One at a time, candidates from 11 crystals of space group P4mm are calculated with PET-OMat-S in UPET 0.3.1 until one shows an elastic constant C44 of 123.5 GPa, within 4.0 GPa. For each candidate the volume per atom is already known from earlier work of this kind and appears in the table that follows.

```
candidate      volume per atom (Å³)
MnFe3Co2Pd2                  12.903
YScIn2N4                     13.154
NiPd3PtSi5                   13.773
KTaSO2                       18.911
HfTiRu3                      15.734
La2AlCo2As                   21.279
Ni3Au5                       15.205
MnFe2Co5Pt2                  12.261
K2Mg2BiSb                    33.675
AlGaCu2Rh2Ru2                13.390
TiCuIrW                      14.609
```

Since earlier results for crystals of space group P4mm mostly pair a larger volume per atom with a lower elastic constant C44, the candidates are chosen accordingly. The calculation for the first candidate, Ni3Au5, yields 49.7 GPa. Too low a result calls for a smaller volume per atom. The choice falls on MnFe2Co5Pt2, whose volume per atom is 12.261 Å³, and it gives 122.9 GPa. The result agrees with 123.5 GPa within the tolerance, which identifies this crystal as the one sought.